This section determines the pressure that brings the band gap of GaN (wurtzite) to 2.71 eV within 0.01 eV. The calculations use r2SCAN in GPAW. A relaxation with PBEsol precedes these calculations and fixes the crystal structures. We can run the calculation only at 0, 2.5, 5 and 7.5 GPa.

We start the search at 0 GPa, which gives 2.52 eV. With the first run at the outermost setting and its value too low, all remaining settings lie on a single side. The calculation therefore continues with 5 GPa, which yields 2.71 eV. Here the result reaches the target of 2.71 eV within the tolerance, and the search ends.